Here we search for the biaxial strain in the (001) plane that gives ZnAl2P2I2 (C2) a strain normal to the plane of 1.82 %, with a tolerance of 0.20 %, by running PBE calculations in VASP. Runs are available at -2, -1, +1 and +2 % and at no other settings.

To begin, we try +2 %. The result is -1.38 %. It helps to recall that a crystal that is stretched in a plane usually gets thinner across it. With the value too low, this points us toward -1 %, which gives 0.80 %. A straight line through the last two runs reaches the target at about -2.4 %. The nearest available setting is -2 %, which gives 1.75 %. This lies within the tolerance, so we are done.